Which of 11 crystals of four elements has a minimum direct gap of 1.336 eV, within 0.100 eV? The minimum direct gap is computed one candidate at a time with LDA in CP2K 2026.2. The table gives the mean atomic mass, known beforehand for all candidates.

| candidate | structure | mean atomic mass (u) |
|---|---|---|
| MgAlGaO4 | Imma | 26 |
| AlInAsP | Pm | 62 |
| NaGaSeS | R3m | 51 |
| AlGa4InP6 | P3m1 | 51 |
| K2CaC2O6 | R-3m | 22 |
| GaInTeSe | P3m1 | 98 |
| Y2ScAlN4 | Pmm2 | 38 |
| AlIn2SbP2 | Imm2 | 73 |
| B4SbAs2P | P-42m | 43 |
| Sc2AlInN4 | R-3m | 36 |
| MgCdPb2O4 | P4mm | 77 |

Earlier results for crystals of four elements show that a higher mean atomic mass mostly goes with a smaller minimum direct gap, which guides the choice here.

First candidate NaGaSeS, result 0.832 eV. Fell short. Next, B4SbAs2P, whose mean atomic mass is lower at 43 u, gives 1.069 eV. A linear estimate from the last two points gives a mean atomic mass of about 34 u. Sc2AlInN4 (36 u) is nearest and gives 2.013 eV. By a linear estimate the target needs a mean atomic mass of about 41 u. I ran Y2ScAlN4 (38 u), the nearest remaining, and got 1.330 eV. This crystal fits, so the search stops.